**The electron affinity of films that contain tin: locating a match**

We look for a crystal with an electron affinity of 3.34 eV within 0.09 eV among 8 films that contain tin. Each candidate gets its own RPBE calculation in VASP 6.6.1. We take the crystal structures from an earlier relaxation with PBEsol.

Earlier calculations give the band gap of each candidate, as the following table lists.

```
candidate        crystal structure             film  band gap (eV)
TiSnS4(110)                   Imma            7.5 Å          0.673
Cs2SnBr6(111)                Fm-3m           18.7 Å          1.618
Ge3Sn(11-20)                   R3m  8.3 Å, H-capped          0.841
SnPb2Se3(11-20)              P-3m1            4.3 Å          1.302
SnO2(110)                   rutile           10.1 Å          0.861
SiGeSn(100)                   Ima2  6.2 Å, H-capped          1.283
CdSnAs2(11-20)                R-3m            4.0 Å          1.214
SiGeSn2(11-20)                 R3m  4.3 Å, H-capped          1.798
```

Earlier results for films that contain tin show that those with a larger band gap mostly have a smaller electron affinity. We use this to guide the choice.

The search begins with TiSnS4(110) and obtains 5.32 eV. Since the value is too high, we choose SnPb2Se3(11-20), with a larger band gap of 1.302 eV, and obtain 3.16 eV. Fitting a straight line to the last two results places the target at a band gap of about 1.250 eV. SiGeSn(100), at 1.283 eV, is the closest of those left, and its result is 3.29 eV. The result satisfies the target 3.34 eV, so the search ends here. It takes three runs.